The pressure is varied until the volume per atom of Ni3Cu3Sn2 (Pmm2) lies within 0.030 Å³ of 13.333 Å³. The volume per atom is obtained with PBE in VASP 6.6.1. Only the settings 0, 2, 4 and 6 GPa are available for calculation.

At 0 GPa, the first run yields 13.703 Å³. The search has so far given a value that is too high. We used the fact that pressure lowers the volume per atom to choose the next setting. That setting is 2 GPa. The result is 13.510 Å³.

A straight line through the last two runs reaches the target at about 3.8 GPa. The nearest available setting is 4 GPa, which gives 13.333 Å³. This is within the tolerance. The search is complete.

The table below summarizes the runs described above in their original sequence.

```
pressure (GPa),volume per atom (Å³)
0,13.703
2,13.510
4,13.333
```